Finding the strain along [0001] under uniaxial stress that gives ZnSe (wurtzite) a chosen band gap

The strain along [0001] under uniaxial stress is varied for ZnSe (wurtzite). The aim is a band gap of 1.395 eV, with a tolerance of 0.004 eV. Elk computes each run with PW91. A separate relaxation with PBEsol gave the crystal structures. The available settings are -0.5, 0, +0.5 and +1 %. No others can be used.

The first run is at 0 %. It gives 1.368 eV. The value lies below the target. The direction is not yet known. So we try +1 %, which gives 1.309 eV. A linear estimate puts the target at about -0.46 %. The closest setting we can use is -0.5 %. This yields 1.395 eV. The run at -0.5 % gives 1.395 eV, which meets the target. In total, three runs were made.